The search seeks, among 8 crystals of space group Cmmm, one with a formation energy of -2.808 eV/atom to within 0.100 eV/atom, calculating each candidate in turn with r2SCAN in VASP. Earlier calculations give the following volumes per atom for the candidates.

| candidate | volume per atom (Å³) |
|---|---|
| NbVO4 | 11.028 |
| LaCu2Pt3 | 17.386 |
| Al4NiPt2Rh | 13.441 |
| InCu2Sn | 17.669 |
| HfWO4 | 11.918 |
| Ta2CuRu | 15.355 |
| TaW4Mo3 | 16.092 |
| MgCd3O4 | 12.298 |

Among crystals of space group Cmmm, a larger volume per atom has mostly gone with a higher formation energy in earlier results. The choice of candidates follows this rule.

Calculation begins with LaCu2Pt3, whose formation energy is -0.709 eV/atom.

The value is too high. Al4NiPt2Rh is calculated next, because its volume per atom of 13.441 Å³ is smaller. The result is -0.954 eV/atom.

To lower the result, NbVO4, with a smaller volume per atom of 11.028 Å³, is calculated next: -2.825 eV/atom.

This crystal meets the criterion, and the search concludes after three runs.